Question for this entry: which of the 8 films that contain aluminium reaches an electron affinity of 3.91 eV (within 0.01 eV)? Each candidate gets its own revPBE+D3(BJ) calculation in VASP. All geometries come from an earlier relaxation with PBE. Listing the band gap of each candidate, taken from calculations done before:

```
candidate         crystal structure    film  band gap (eV)
AlGaInAs3(11-20)               P3m1   8.3 Å          1.218
AlInAs2(11-20)                  R3m   8.4 Å          1.289
AlBAs2(11-20)                   R3m   3.7 Å          1.507
AlGaCu2O4(11-20)              P-3m1   7.4 Å          0.911
AlP(110)                zinc blende  11.7 Å          1.333
CaAl2Ge2(11-20)               P-3m1   4.2 Å          0.792
GaAlAs2(11-20)                  R3m  12.2 Å          1.040
AlCuTe2(110)                  I-42d   8.6 Å          1.014
```

Among films that contain aluminium, a larger band gap has mostly gone with a larger electron affinity in earlier results, so I let that guide the choice.

Starting with AlP(110), I get an electron affinity of 4.33 eV. That is too high, so next is a crystal with a smaller band gap: AlGaCu2O4(11-20), at 0.911 eV. It gives 3.67 eV. A straight line through the last two results puts the target at a band gap of about 1.064 eV. Among those left, GaAlAs2(11-20) comes nearest (1.040 eV), and it gives 4.00 eV. Linear estimate: band gap about 1.005 eV. Nearest remaining: AlCuTe2(110), 1.014 eV. Result: 3.92 eV. This is within tolerance, so the search ends here after four runs.